The aim is to find, among 11 films with (11-20) faces that contain sulfur, one with an ionisation energy of 6.12 eV, to within 0.07 eV. Candidates are calculated one after another with PBEsol, using VASP.

For each candidate, the mean nearest-neighbour distance is already available from earlier work. The table lists them.

| candidate | crystal structure | film | mean nearest-neighbour distance (Å) |
|---|---|---|---|
| Cd5Te2SeS2(11-20) | R3m | 4.3 Å | 2.5383 |
| MgZnS2(11-20) | R3m | 7.8 Å | 2.3048 |
| SnPb4Se3S2(11-20) | R-3m | 8.5 Å | 2.7528 |
| CaMgS2(11-20) | R-3m | 5.7 Å | 2.5796 |
| Zn2Cd2SeS3(11-20) | – | 8 Å, Se at the surface | 2.3481 |
| Ge2TeS(11-20) | R3m | 10.0 Å | 2.5048 |
| MgCd3Te2S2(11-20) | R3m | 10.8 Å | 2.5740 |
| ZnCdSeS(11-20) | P3m1 | 4.0 Å | 2.3309 |
| Hf2SN2(11-20) | P6_3/mmc | 5.3 Å | 2.1377 |
| In2CS(11-20) | R3m | 5.7 Å | 2.2353 |
| Cd2Pb3Te2S3(11-20) | R3m | 8.4 Å | 2.6919 |

Among films with (11-20) faces that contain sulfur, a larger mean nearest-neighbour distance has mostly gone with a lower ionisation energy in earlier results. The search uses this to pick candidates. We start with Zn2Cd2SeS3(11-20). Its ionisation energy comes out as 6.03 eV. That is below the target, so the next candidate has a smaller mean nearest-neighbour distance: ZnCdSeS(11-20), at 2.3309 Å. It gives 6.11 eV. So this crystal meets the target 6.12 eV, and no further candidates need to be checked.